# Finding the biaxial strain in the (110) plane that gives GaN (zinc blende) the wanted density

We searched for the biaxial strain in the (110) plane that brings the density of GaN (zinc blende) to 6.13 g/cm³ within 0.01 g/cm³, calculating each setting with rMS-RPBEl in VASP. The available runs are restricted to -3, -2, -1 and 0 %, and intermediate settings were not computed.

The first run, at 0 %, gives 6.04 g/cm³.

The value so far is too low, and since stretching a crystal usually lowers its density, the next run moved to -1 %, which gave 6.13 g/cm³. The result falls within the tolerance, so no further runs are needed. In total the search took two runs.